For Ca2ZnN2 (I4/mmm), the biaxial strain in the (001) plane is sought at which the mean nearest-neighbour distance comes to 2.0377 Å (within 0.0008 Å). Calculations with PET-MAD-S 1.6 in UPET were used for this. It should be kept in mind that calculations are possible at 0, +0.8, +1.6 and +2.4 % and at no other settings.

The initial run was done at 0 % and yields 2.0485 Å. A result that is too high at the edge of the range leaves only one direction open. Accordingly, +1.6 % was chosen next, giving 2.0381 Å. The result is close enough to the target of 2.0377 Å, and two runs were needed in total.